# Pressure required for a target lattice parameter c in Re (hcp)

The task is to find the pressure at which the lattice parameter c of Re (hcp) reaches 4.459 Å, within 0.003 Å. This is determined by calculations with PBE in SIESTA 5.4.2. Only the settings 0, 5, 10 and 15 GPa can be run.

Run 1 at 0 GPa gives 4.494 Å.
The last value is too high. Because pressure usually shortens the lattice parameters, the search moves to 10 GPa. The result there is 4.459 Å.
This meets the target of 4.459 Å within the tolerance, and the search stops here.